The question addressed is which of 8 sheets that contain gallium reaches an electron affinity of 3.816 eV, within 0.020 eV. The electron affinity is obtained candidate by candidate from PBE calculations in the unnamed plane-wave code. The mean nearest-neighbour distance of each candidate is known from earlier calculations and is listed below.

```
candidate      mean nearest-neighbour distance (Å)
Ga2In2Te2SeS                                 2.548
GaSbTe2Se                                    2.610
AlGaSeS                                      2.393
GaBiTe2Se                                    2.637
GaTe                                         2.586
GaCl3                                        2.400
GaIn3Te2SeS                                  2.614
Al7GaTe2Se2S4                                2.395
```

Among sheets that contain gallium, a larger mean nearest-neighbour distance has in earlier results mostly gone with a larger electron affinity, and the selection is guided accordingly.

1. The first candidate is GaCl3, with a calculated electron affinity of 4.119 eV.
2. The value is above the target. A smaller mean nearest-neighbour distance is therefore sought, and AlGaSeS (2.393 Å) is calculated next, giving 3.826 eV.

This crystal therefore meets the target of 3.816 eV, and the search concludes after two runs.